Crystals of four elements with a given maximum zone-centre phonon frequency without LO shift

This entry searches 12 crystals of four elements for a maximum zone-centre phonon frequency without LO shift of 426.8 cm⁻¹ within 20.0 cm⁻¹. Each candidate is calculated in turn with MACE-MPA-0 in MACE 0.3.16.

The candidates and their mean atomic masses, known in advance:

```
candidate	structure	mean atomic mass (u)
SrCaNi4As4	C2/m	66
WMoSiC	P3m1	80
MgZnGe2Sb4	I-4	90
SiSnPbO6	P2	50
ZrHfGe2O8	C222	45
Li5HfAs2N	P4/mmm	42
ZrHfCuP	P2_1/m	91
MgGeSn2O6	R3	43
GaIn3As2N2	P3m1	74
LaCo2SiGe	I4mm	71
MgMnSeS	R3m	48
Sn2Pb3Se4S	Cm	121
```

In earlier results for crystals of four elements, those whose mean atomic mass is higher mostly have a lower maximum zone-centre phonon frequency without LO shift. The selection follows this rule, restricted to crystals of four elements.

1. The first candidate is GaIn3As2N2, with a maximum zone-centre phonon frequency without LO shift of 506.4 cm⁻¹.
2. Above target, so a higher mean atomic mass is needed. MgZnGe2Sb4, at 90 u, gives 246.0 cm⁻¹.
3. Drawing a straight line through the last two results gives a mean atomic mass near 79 u. WMoSiC, with 80 u, is the closest left and gives 505.0 cm⁻¹.

Search result: none. The expected mean atomic mass lies between 80 u and 90 u, according to the search rule and the values computed so far. None of the untried candidates has a mean atomic mass in this range. The closest value, 505.0 cm⁻¹, belongs to WMoSiC.